Finding a match for a given density in crystals of three elements

This memo tracks a search over 15 crystals of three elements. Target density: 4.7 g/cm³, within 0.2 g/cm³. Runs use CHGNet 0.3.0 in the chgnet package, one crystal at a time.

For every candidate, the mean atomic mass is known in advance. It is given below.

```
candidate  structure  mean atomic mass (u)
AlGa2P3        I-4m2                 43.23
Sc2AsTe         R-3m                 73.11
TiMnO3          Imma                 30.16
Sr3CaSe4       Pm-3m                 77.35
In2AsN         P-4m2                 79.64
ZnIn2O4       spinel                 51.29
MgZnSe2       P4/mmm                 61.91
TaVN2           P3m1                 64.98
Ru4SiGe        P-6m2                 84.17
Ga4P3N         P-43m                 48.23
EuZn2Ge2      P4/nmm                 85.60
GaCuSe2        I-42d                 72.80
BiSbO4          Cmmm                 65.79
CuAg2Sn       Pmn2_1                 99.50
Ti2CN           R-3m                 30.44
```

The choice follows a trend seen in earlier results. For crystals of three elements, those with a higher mean atomic mass mostly have a higher density. Start: Ru4SiGe, with a density of 10.2 g/cm³. Above target. Next candidate: TiMnO3, whose mean atomic mass is lower at 30.16 u. Result: 4.6 g/cm³. The target was 4.7 g/cm³. This crystal meets it, so the search stops.